For Mg4AsCl5 (P-62m), the question was which share of Cl replaced by Br would bring the band gap to 1.86 eV, within 0.04 eV. Runs with LDA in Quantum ESPRESSO 7.5 were made to settle it. Calculations were limited to the settings 0, 20, 60, 80 and 100 %.

The search started with a run at 0 %, which gave 2.51 eV. With the first run at the end of the available range and its result too high, every remaining candidate lay on one side. We took 20 % next and obtained 2.36 eV.

Drawing a straight line through the last two results, we estimated the target at about 87 %. We ran at 80 %, the nearest available setting, and obtained 1.87 eV. This was within the tolerance of the target, and the search ended after three runs.